We seek the pressure that brings the lattice parameter a of AlB2N3 (Cmcm) to 2.6583 Å, within 0.0020 Å, using rev-vdW-DF2 calculations in VASP 6.6.1. Only the settings 0, 2, 4 and 8 GPa are available for calculation.

Starting at 0 GPa: 2.6767 Å. The value so far is too high. Since pressure usually shortens the lattice parameters, the next setting is 4 GPa, on the side this indicates. It gives 2.6636 Å. The last step went the right way but not far enough, so 8 GPa, further on, is next. It gives 2.6522 Å. No setting meets the target. The neighbouring settings 4 GPa and 8 GPa give results on either side of 2.6583 Å, but neither lies within the tolerance. The closer is 4 GPa, with 2.6636 Å. Linear interpolation between the two results reaches the target at about 5.9 GPa.